A crystal with the wanted elastic constant C12 among elemental crystals

To find which of 12 elemental crystals reaches an elastic constant C12 of 99.51 GPa (within 6.00 GPa), I calculated candidates one after the other using PBE+rVV10L in VASP. Earlier calculations already give the volume per atom of every candidate, listed below.

```
candidate,volume per atom (Å³)
Se (P3_221),25.88
Te (P3_221),33.46
Au (fcc),17.66
Bi (Pm-3m),34.53
Sn (fcc),27.51
Ta (bcc),18.14
Ag (bcc),17.56
Pt (fcc),15.46
Ge (fcc),19.56
Fe (fcc),10.44
Cu (fcc),11.81
As (Pm-3m),20.14
```

To choose, I relied on what earlier results show for elemental crystals: where the volume per atom is larger, the elastic constant C12 is mostly lower.

The first candidate was Pt, and its elastic constant C12 came out as 231.33 GPa. That is too high, so the next candidate needed a larger volume per atom: Sn, with 27.51 Å³. It gave 49.96 GPa. The last two results, joined by a straight line, point to a volume per atom of about 24.22 Å³. Among those left, Se is closest with 25.88 Å³. Its result was 7.63 GPa. That moved away from the target. So for Se the volume per atom alone doesn't decide it. With the result too low, Ag came next because of its smaller volume per atom (17.56 Å³). It gave 101.73 GPa. This one fits, and the search ended after four runs.